# Search over share of Ti replaced by Sc for a chosen lattice parameter a of TiB2 (P6/mmm)

Using PBE in ABINIT, I search for the share of Ti replaced by Sc that gives TiB2 (P6/mmm) a lattice parameter a of 3.0653 Å, with a tolerance of 0.0050 Å. Runs are possible at 0, 33.3, 66.7 and 100 %, and at no settings outside this list.

My first run is at 100 % and gives 3.1439 Å. Because the first run, at the end of the range, gave a value that was too high, I could only move in one direction. I chose 33.3 % and obtained 3.0675 Å. That is within the tolerance, so the search stops here.